AlGaInN3 (Cm): setting the mean nearest-neighbour distance by strain along [100] under uniaxial stress

Calculations in VASP with PBE are used here. They should find the strain along [100] under uniaxial stress at which AlGaInN3 (Cm) reaches a mean nearest-neighbour distance of 1.9624 Å, within 0.0009 Å. We may pick from -2.4, -1.2, 0, +1.2 and +2.4 %. No other setting can be run.

At +1.2 %, the first run gives 1.9674 Å. We know that stretching a crystal usually moves its atoms apart. The current value is too high. This points to -1.2 % as the next setting. The result is 1.9586 Å. Next comes a linear estimate. The last two runs point to about -0.2 %. At 0 %, the closest setting, the result is 1.9628 Å. It meets the tolerance. In total the search took three runs.

Here are the runs, in the order in which they were carried out.

```
strain (%),mean nearest-neighbour distance (Å)
1.2,1.9674
-1.2,1.9586
0,1.9628
```